Among 15 crystals of space group Amm2, we look for an effective electron mass of 0.913 mₑ, within 0.030 mₑ. One candidate at a time, r2SCAN calculations in VASP 6.6.1 give the effective electron mass.

The table below lists the band gap of each candidate from earlier calculations.

| candidate | band gap (eV) |
|---|---|
| Ba3SrHf2O8 | 4.1 |
| PbP2H5CI3 | 1.1 |
| Sc3Al2BN6 | 1.2 |
| CsLuTi2O6 | 2.8 |
| AlCd2AgTe4 | 0.6 |
| NaScHf2O6 | 3.8 |
| Sc6AlGa3N10 | 0.8 |
| MgZn2CdO4 | 1.1 |
| YSc3In2N6 | 1.2 |
| ZnSiO3 | 3.5 |
| La2TiFeO6 | 1.2 |
| KLaTi2O6 | 2.3 |
| Ca8Bi3SbO2 | 1.2 |
| Cd2Pb2TeSeS2 | 1.0 |
| BaHf2PbO6 | 4.2 |

We choose candidates using a trend from earlier results for crystals of space group Amm2: where the band gap is larger, the effective electron mass is mostly larger. The first candidate is NaScHf2O6, and its effective electron mass comes out as 0.707 mₑ. We need a higher result, so we take BaHf2PbO6, with a larger band gap of 4.2 eV. The calculation gives 0.908 mₑ. This crystal matches the target of 0.913 mₑ, and the search ends.